The search covers 12 films with (11-20) faces. Its aim is an ionisation energy of 5.9 eV, within 0.1 eV. Each step is one calculation with PBEsol in GPAW.

Each candidate has a band gap from earlier calculations. These values are collected in the table.

```
candidate,crystal structure,film,band gap (eV)
Al2GaAs3(11-20),P3m1,8.0 Å,1.01
AlCuTe2(11-20),R-3m,7.9 Å,1.58
ZrSiC2(11-20),P6_3mc,8.4 Å,0.28
SnPbTeSe(11-20),R3m,4.4 Å,1.05
B2PN(11-20),R3m,5.8 Å,1.08
ScTlSe2(11-20),R-3m,5.9 Å,0.55
ZnCdO2(11-20),P3m1,5.1 Å,1.12
ZnSnTeC(11-20),R3m,7.6 Å,0.46
MgO(11-20),wurtzite,8.3 Å,3.10
In2PN(11-20),P3m1,3.8 Å,1.59
LiGaS2(11-20),–,"8 Å, S at the surface",2.04
VInC2(11-20),R3m,10.2 Å,0.31
```

Earlier results for films with (11-20) faces show a trend. Those with a larger band gap mostly have a higher ionisation energy. This guides the choice of candidate.

1. Candidate one is B2PN(11-20). The calculated value is 5.4 eV.
2. This is below the target. The next candidate should have a larger band gap. The choice is In2PN(11-20) (1.59 eV), which gives 5.4 eV.
3. The value is too low. The search moves to a larger band gap. For LiGaS2(11-20), with 2.04 eV, the result is 5.9 eV.

This crystal meets the target of 5.9 eV. The search ends here.